# Search over strain along [110] under uniaxial stress for a target volume per atom in Sr2TiSnO6 (Fm-3m)

At which strain along [110] under uniaxial stress does the volume per atom of Sr2TiSnO6 (Fm-3m) come to 12.86 Å³, within 0.01 Å³? Calculations with rigid-ion Morse in LAMMPS 22 Jul 2025 are used to answer this. Runs are possible at 0, +1, +2 and +3 % only, so the answer has to be one of these settings.

At 0 %, the first run yields 12.73 Å³. With the value too low, the choice of the next setting follows from the fact that stretching a crystal usually gives it more volume. It is +1 %, with a result of 12.80 Å³. According to a straight line through the two latest runs, the target should be met near +1.9 %. The nearest setting, +2 %, gives 12.86 Å³. With this value inside the tolerance, the search stops after three runs.